This entry searches 8 crystals of space group P-4m2 for a phonon-limited electron mobility at 300 K of 1073.21 cm²/(V s), within 30.00 cm²/(V s). Each candidate is calculated in turn with r2SCAN in VASP. The mobility also draws on other calculations: HSE06 bands from VASP, and GGA electron–phonon couplings from Quantum ESPRESSO.

Earlier calculations give the band gap of each candidate. They are listed below.

| candidate | band gap (eV) |
|---|---|
| Mg2TeSe | 2.53 |
| Ga3BP2N2 | 0.53 |
| AlAgS2 | 2.09 |
| Ca2SeS | 3.50 |
| AlAgTe2 | 1.06 |
| MgZnSe2 | 2.44 |
| MgCdS2 | 2.63 |
| AlAgSe2 | 1.30 |

The choice is guided by earlier results for crystals of space group P-4m2. In these, a larger band gap mostly comes with a lower phonon-limited electron mobility at 300 K.

The first candidate is AlAgS2. Its phonon-limited electron mobility at 300 K comes out at 347.89 cm²/(V s). The value falls short. Moving to a smaller band gap, the next candidate is Ga3BP2N2 (0.53 eV). It gives 1203.89 cm²/(V s). Linear estimate from the last two results: band gap of about 0.77 eV. Nearest remaining candidate: AlAgTe2, at 1.06 eV. Result: 1067.33 cm²/(V s). The crystal meets the target. No further candidates are needed.